Finding the biaxial strain in the (110) plane that gives CsAu (CsCl type) a target volume per atom

Using PBEsol as run in VASP, calculations are performed for CsAu (CsCl type) at several values of the biaxial strain in the (110) plane until its volume per atom lies within 0.10 Å³ of 34.98 Å³. Only the settings -2.4, -1.2, 0, +1.2 and +2.4 % are available for the runs.

Starting at 0 %, the calculation returns 36.22 Å³. Stretching a crystal usually gives it more volume, as is known from physics. With the current value too high, this fixes the side on which the next setting lies, and -1.2 % was therefore run. Its result was 35.62 Å³. By a linear estimate from the two most recent runs, the target lies at about -2.5 %. The calculation at the nearest available setting, -2.4 %, gives 35.02 Å³. This meets the target: at -2.4 % the result is 35.02 Å³, close enough to 34.98 Å³. The search took three runs.

Each of the runs mentioned above is listed in the table that follows, in the order of calculation.

```
strain (%)  volume per atom (Å³)
0                          36.22
-1.2                       35.62
-2.4                       35.02
```